# How the in-plane stress of Na3Sb (P6_3/mmc) responds to biaxial strain in the (0001) plane

The aim is to find the biaxial strain in the (0001) plane at which the in-plane stress of Na3Sb (P6_3/mmc) reaches −0.4 GPa, within 0.1 GPa. Calculations with PET-OMAD-S in UPET 0.3.1 answer this. The set of possible settings was limited to -1.5, -0.75, +0.75 and +1.5 %.

We begin at −1.5 %. The result is −0.9 GPa. The result so far is too low. It is known that more stretching needs more tensile stress. The next run therefore uses −0.75 %. It gives −0.4 GPa. The result is within the tolerance. No further runs are needed.